We look for a crystal among 11 crystals that contain aluminium with a band gap of 2.4 eV. A deviation of up to 0.2 eV is accepted. Each candidate is calculated separately with GPAW 26.7.0 at the LDA level. The crystal structures were relaxed beforehand with r2SCAN. We list the mean atomic mass of each candidate, which is already known.

| candidate | structure | mean atomic mass (u) |
|---|---|---|
| AlGa2SbAs2 | P3m1 | 73 |
| Al2Ga2PN3 | Cm | 33 |
| Sc3AlC | Pm-3m | 35 |
| Zr10AlGaPb6 | P-31m | 125 |
| Al2Ga2Sb3P | Amm2 | 74 |
| Al3InO6 | Pm | 29 |
| Al3Ga3SbAs3P2 | Cm | 58 |
| Al6Sb5As | Cm | 70 |
| ScAl5N6 | P-4m2 | 22 |
| YAl3O6 | C2/m | 27 |
| LuYScAlO6 | R3 | 43 |

We pick candidates using earlier results for crystals that contain aluminium. In that group, a higher mean atomic mass mostly means a smaller band gap. We start with Zr10AlGaPb6. The result is 0.0 eV. Too low. We move to a lower mean atomic mass and try Al2Ga2Sb3P (74 u). The result is 0.0 eV. The value falls short. Al2Ga2PN3 has a lower mean atomic mass, namely 33 u. We calculate it and get 0.0 eV. The result is below the target. The next candidate should have a lower mean atomic mass. We take ScAl5N6, whose mean atomic mass is 22 u, and get 2.5 eV. This crystal meets the target of 2.4 eV within the tolerance. We stop here, after four runs.